Finding the biaxial strain in its plane that gives HfBrN (single layer) a chosen minimum direct gap

For HfBrN (single layer), we search for the biaxial strain in its plane that gives a minimum direct gap of 1.855 eV, within 0.010 eV, using PBEsol as implemented in VASP. We compute this quantity only at 0, +1, +2 and +3 %.

Starting at +3 %, we obtain a value of 1.770 eV. The search starts at one end of the range, where the value turns out too low. The remaining settings all lie on one side, and the run with +1 % returns 1.947 eV.

Drawing a straight line through the two latest results places the target at about +2.0 %. At the nearest setting, +2 %, we find 1.856 eV. The result meets the tolerance, and no further runs are needed.

The following table collects every run in the order we carried it out.

| strain (%) | minimum direct gap (eV) |
|---|---|
| 3 | 1.770 |
| 1 | 1.947 |
| 2 | 1.856 |